### Finding the biaxial strain in the (001) plane at which ScHf2Nb (Pmm2) reaches a given Fermi velocity

At which biaxial strain in the (001) plane does the Fermi velocity of ScHf2Nb (Pmm2) come to 2.627 ×10⁵ m/s, to within 0.010 ×10⁵ m/s? We answer this question with PBE calculations in VASP 6.6.1. The admissible settings for a run are -3, -2, -1 and 0 %. No other values can be treated.

The calculation at 0 %, our starting point, gives 2.882 ×10⁵ m/s. The first run was made at the extreme setting, and the value obtained is too high. Only settings on one side remain, so -1 % is taken next. It gives 2.828 ×10⁵ m/s. The change was in the right sense but too small. The next run is therefore made further on, at -2 %, and gives 2.741 ×10⁵ m/s. A linear estimate from the last two results places the target near -3.3 %. We therefore run at -3 %, the nearest setting available, and obtain 2.623 ×10⁵ m/s. The result is within the tolerance, so the target of 2.627 ×10⁵ m/s is met and no further runs are needed.